### Elastic constant C11 among crystals of space group P-3m1

Using MACE-MPA-0 in MACE, we calculate the elastic constant C11 of 11 crystals of space group P-3m1 one by one until we find an elastic constant C11 of 118 GPa within 10 GPa.

From earlier calculations we have the following values of volume per atom for the candidates.

<table>
<tr><th>candidate</th><th>volume per atom (Å³)</th></tr>
<tr><td>LaY2N3</td><td>16.029</td></tr>
<tr><td>HfTa2C3</td><td>11.527</td></tr>
<tr><td>LaCd2Ge2</td><td>25.624</td></tr>
<tr><td>Mg2CdSb2</td><td>27.919</td></tr>
<tr><td>Zr8Al2C3N3</td><td>14.774</td></tr>
<tr><td>Ti4In2SiO</td><td>16.142</td></tr>
<tr><td>CoCuPd</td><td>13.093</td></tr>
<tr><td>Ba2Sr7</td><td>56.016</td></tr>
<tr><td>Ba2SrZr3O9</td><td>15.208</td></tr>
<tr><td>Zr2SiN3</td><td>10.925</td></tr>
<tr><td>HfCrN2</td><td>10.678</td></tr>
</table>

Earlier results for crystals of space group P-3m1 show that those with a larger volume per atom mostly have a lower elastic constant C11. We use this to decide which candidate to try next.

Starting with Zr2SiN3, we find an elastic constant C11 of 323 GPa. That is too high, so the next candidate has a larger volume per atom: LaCd2Ge2, with 25.624 Å³. It gives 113 GPa. This is the crystal that meets the target of 118 GPa, so the search is complete.